# A target formation energy among crystals of space group P1

Aim: among 12 crystals of space group P1, find one with a formation energy of -0.7430 eV/atom, within 0.0600 eV/atom. Candidates are calculated one by one with PBEsol in VASP 6.6.1. Earlier calculations give the volume per atom of each candidate:

| candidate | volume per atom (Å³) |
|---|---|
| K3NaH4S4 | 28.0 |
| Al3GaIn6B2Sb12 | 29.6 |
| AlGaIn2Te6 | 33.2 |
| Zn6As2PBr3 | 21.9 |
| Te2Se7 | 25.6 |
| Cs2BiSbO4 | 23.7 |
| Li4Ge3SnN4O4 | 11.4 |
| Ga2HgS4 | 21.9 |
| Si2Bi3PO14 | 12.9 |
| ZnCu2SnTe3S | 25.6 |
| MgZnCd2Se4 | 26.2 |
| Li6Sb2Se3S3 | 20.8 |

Among crystals of space group P1, those whose volume per atom is larger have mostly shown a higher formation energy in earlier results. The search uses this as a guide. First up is AlGaIn2Te6, at -0.2788 eV/atom. This is too high. The next candidate should have a smaller volume per atom. MgZnCd2Se4, at 26.2 Å³, gives -0.7356 eV/atom. The result meets the target of -0.7430 eV/atom, which ends the search with this crystal.